At which strain along the line at right angles to a shortest lattice vector under uniaxial stress does the electron affinity of InS (single layer) reach 5.04 eV, to within 0.01 eV? Calculations with LDA in PySCF answer this. The structures used here were relaxed in advance at the PBEsol level. Runs are possible only at 0, +0.8, +1.6 and +3.2 %.

First run at +0.8 %: the result is 4.98 eV. This falls short, but a single run gives no direction. A second run, at +3.2 %, gives 5.09 eV.

The last two runs, joined by a straight line, point to about +2.11 %. The run is made at +1.6 %, the nearest setting, and gives 5.02 eV. The results for +1.6 % and +3.2 % lie on either side of 5.04 eV. These are adjacent settings, so there is nothing left to try, and neither is within the tolerance. Of the two, +1.6 % comes closer with 5.02 eV. Interpolating linearly gives about +2.06 % for the target.